Finding a target electron affinity among films with (11-20) faces that contain phosphorus

The aim is to find, among 10 films with (11-20) faces that contain phosphorus, one with an electron affinity of 4.6 eV, to within 0.1 eV. Candidates are calculated one after another with r2SCAN, using VASP 6.6.1. For each candidate, the band gap is already available from earlier work. The table lists them.

| candidate | crystal structure | film | band gap (eV) |
|---|---|---|---|
| GaIn4P5(11-20) | R3m | 6.1 Å | 0.90 |
| AlInAsP(11-20) | P3m1 | 6.2 Å | 1.43 |
| In2AsP(11-20) | R3m | 4.2 Å | 1.98 |
| Al4SbAsP2(11-20) | R3m | 8.1 Å | 1.20 |
| Al3GaInP5(11-20) | R3m | 3.9 Å | 2.47 |
| CsCd4P3(11-20) | R-3m | 4.3 Å | 1.37 |
| Al3As2P(11-20) | P3m1 | 4.0 Å | 2.45 |
| Ba2PCl(11-20) | R-3m | 9.2 Å | 1.50 |
| AlGaPN(11-20) | P3m1 | 3.5 Å | 2.81 |
| AlInSbP(11-20) | R3m | 6.4 Å | 0.67 |

The choice is guided by a trend seen earlier for films with (11-20) faces that contain phosphorus. Those with a larger band gap mostly show a smaller electron affinity.

For Ba2PCl(11-20), the first candidate, the result is 1.5 eV. That is below the target, so the next candidate has a smaller band gap: AlInSbP(11-20), at 0.67 eV. It gives 4.6 eV. That matches the target 4.6 eV within the tolerance, and the search ends after two runs.